The question is at which share of Ga replaced by Al the maximum zone-centre vibration frequency of Ga4GeSb2Te (I-42m) reaches 349 cm⁻¹, within 1 cm⁻¹. Calculations with PBEsol in the unnamed plane-wave code answer it. Calculations are available only at 0, 25, 50, 75 and 100 %, so the answer must be chosen from these settings.

Starting at 0 % gives 266 cm⁻¹. The opening run, at the outermost setting, returned a value that is too low. The remaining candidates all lie on one side of it, so 50 % follows, with a result of 349 cm⁻¹. This agrees with the target of 349 cm⁻¹ within the tolerance, so the search ends after two runs.